## Exercise: the pressure of NbC (rock salt) as a function of the volume per atom

Using the unnamed code and PBE, we search for the volume per atom at which NbC (rock salt) reaches a pressure of 62.0 GPa within 3.0 GPa. Calculations are available only at the following settings: 9.727, 10.068, 10.648, 10.654 and 11.261 Å³.

We begin at 10.654 Å³ and obtain 19.3 GPa. Physics tells us that a smaller volume means a higher pressure. With the current value too low, the search moves to 10.068 Å³, which gives 43.2 GPa. The linear estimate from the last two runs is about 9.607 Å³. Taking the nearest setting, 9.727 Å³, we find 60.5 GPa. Since this result is within the tolerance of the target, no further run is needed.

Gathered in one place, the runs of this exercise are listed below in the sequence in which they were made.

```
volume per atom (Å³)  pressure (GPa)
10.654                          19.3
10.068                          43.2
9.727                           60.5
```